This memo sets out a search for the strain along [100] under uniaxial stress giving TaNb3AsP3 (Pmm2) a uniaxial stress of -2.05 GPa within 0.40 GPa, using PBEsol calculations in GPAW. The settings that can be calculated are -1.5, -0.75, +0.75 and +1.5 %. Values in between cannot be run.

At +0.75 % the result is 1.90 GPa. It is known that more stretching needs more tensile stress. As the present value is too high, the next run uses -1.5 %, which returns -3.83 GPa. On a linear estimate the target lies at roughly -0.80 %, so the next run was at -0.75 %. It gives -1.91 GPa. This is within tolerance of the target, so the search ends after three runs.

The following table summarises every run, in the sequence in which each was made.

| strain (%) | uniaxial stress (GPa) |
|---|---|
| 0.75 | 1.90 |
| -1.5 | -3.83 |
| -0.75 | -1.91 |